Among 10 crystals of space group Pmn2_1, one with a formation energy of -0.4147 eV/atom, within 0.0900 eV/atom, is sought. The formation energy is calculated for one candidate at a time at the PBE level with VASP.

The candidates are listed below together with their known mean atomic masses.

| candidate | mean atomic mass (u) |
|---|---|
| Sn2SeS | 87.1 |
| Ca2Fe7P4 | 45.8 |
| TiNbO4 | 34.1 |
| NiPt2Ge | 130.4 |
| YFe4Si2 | 52.6 |
| Er2CoNi6As4 | 80.4 |
| Ni3O2F4 | 31.6 |
| MgZn3O4 | 35.6 |
| Ca2Co7P4 | 47.4 |
| BaMgF4 | 39.6 |

For crystals of space group Pmn2_1, it is known from earlier results that the formation energy is mostly higher where the mean atomic mass is higher. This relation is applied when candidates are chosen.

1. A value of -3.5118 eV/atom is obtained for BaMgF4, the first candidate.
2. A higher mean atomic mass is sought next because the value is too low, and NiPt2Ge, with a mean atomic mass of 130.4 u, gives -0.1904 eV/atom.
3. As the result is too high, Sn2SeS is calculated next, its mean atomic mass of 87.1 u being lower. It yields -0.4371 eV/atom.

With this value, the target of -0.4147 eV/atom is reached, and this crystal was taken as the answer after three runs.